Using PBEsol in VASP 6.6.1, we searched for the biaxial strain in the (001) plane giving a mean nearest-neighbour distance of 2.1649 Å for KLaZr2O6 (I-42m), to within 0.0010 Å. The available runs covered -3.6, -2.4, -1.2 and 0 % and no other settings.

A first run at 0 % gave 2.1925 Å. The result so far was too high. It is known that stretching a crystal usually moves its atoms apart, so -2.4 % was chosen next and gave 2.1741 Å.

Following a straight line through the previous two runs to about -3.6 %, we ran at the nearest setting, -3.6 %, and obtained 2.1654 Å. That met the target. The final setting was -3.6 %, giving 2.1654 Å, after three runs.